### Searching among crystals that contain titanium for a given maximum zone-centre phonon frequency without LO shift

The goal is a crystal with a maximum zone-centre phonon frequency without LO shift of 767.51 cm⁻¹, within 20.00 cm⁻¹, from among 17 crystals that contain titanium. Each candidate is computed separately using PBE in VASP.

For each candidate, the mean nearest-neighbour distance is already available from previous calculations.

| candidate | structure | mean nearest-neighbour distance (Å) |
|---|---|---|
| Ti2N | rutile | 2.080 |
| SrMgTi2O6 | I4mm | 1.943 |
| HfTiS4 | Pc | 2.453 |
| TiMo | Cmmm | 2.674 |
| TiSiO4 | Cmmm | 1.840 |
| CaTiO3 | R-3 | 1.972 |
| TiPdPt2 | P4mm | 2.741 |
| TiO2 | P4_2/mnm | 1.960 |
| Ti3InN4 | Pm-3m | 2.192 |
| Mg2TiSiO6 | R3 | 1.872 |
| TiTa | Cmmm | 2.841 |
| TiZnNiCu | P4mm | 2.541 |
| TiBiO3 | cubic perovskite | 2.148 |
| TiTaAl5Co | P4/mmm | 2.687 |
| PbTiO3 | R32 | 2.066 |
| HfTiO4 | P-42_1m | 1.986 |
| ZrTiN | Cmmm | 2.159 |

Among crystals that contain titanium, a larger mean nearest-neighbour distance has mostly gone with a lower maximum zone-centre phonon frequency without LO shift in earlier results. The choice of candidates follows this.

Starting with PbTiO3, the result is 682.00 cm⁻¹. This is too low, so a crystal with a smaller mean nearest-neighbour distance is next: SrMgTi2O6, with 1.943 Å. It gives 819.84 cm⁻¹. Joining the last two results by a straight line gives a mean nearest-neighbour distance of about 1.990 Å for the target. HfTiO4, whose mean nearest-neighbour distance is 1.986 Å, is the nearest remaining choice and gives 777.23 cm⁻¹. The calculation for HfTiO4 gives 777.23 cm⁻¹, which meets the target.